Searching among crystals of space group C2/m for a target minimum direct gap

Calculations with mBJ in VASP are used to identify which of 11 crystals of space group C2/m has a minimum direct gap of 2.2 eV, to within 0.2 eV. They are done one candidate at a time. The crystal structures had been relaxed with PBEsol before these calculations. For all candidates, the mean atomic mass is known in advance:

```
candidate	mean atomic mass (u)
Pb7Se5S2	136.4
HfSi2GeO8	36.3
Sr2HfSnO6	56.8
Si2GeSnO8	31.3
AlInSe3	75.7
Al2O3	20.4
AlInO3	38.0
Sn2Pb2Te3Se	139.2
MgSiO3	20.1
ScGaCu2O4	38.2
Y6ScAlN8	44.8
```

The choice is guided by earlier results for crystals of space group C2/m, which show that those with a higher mean atomic mass mostly have a smaller minimum direct gap.

Starting with ScGaCu2O4, the minimum direct gap is found to be 1.8 eV. Since the value lies below the target, Si2GeSnO8 follows, with its lower mean atomic mass of 31.3 u. It yields 4.2 eV. This is too high, so a crystal with a higher mean atomic mass is chosen next: AlInO3, with a mean atomic mass of 38.0 u. It gives 4.0 eV. The search is therefore concluded without a crystal that meets the target of 2.2 eV. On the evidence collected and by the search rule, the mean atomic mass of the wanted crystal should lie between 38.0 u and 38.2 u. No candidate that has not yet been computed lies in this range. Of the crystals examined, ScGaCu2O4 came closest, with 1.8 eV.